# Effect of strain along [11-20] under uniaxial stress on the volume per atom of Zr (hcp)

Target: a volume per atom of 23.457 Å³ for Zr (hcp), within 0.010 Å³. Setting varied: strain along [11-20] under uniaxial stress. Method: PW91 in Quantum ESPRESSO. Only the settings -1.2, 0, +1.2 and +2.4 % can be used here, so any value in between has to be judged from these runs.

A first calculation at −1.2 % returns 23.199 Å³. The current value is too low, and stretching a crystal usually gives it more volume. This points to +1.2 % as the next setting. The run gives 23.389 Å³. From a linear estimate through the last two points, the target should be reached at roughly +2.1 %. Running at the nearest setting, +2.4 %, gives 23.458 Å³. That result is close enough to the target, and the search ends.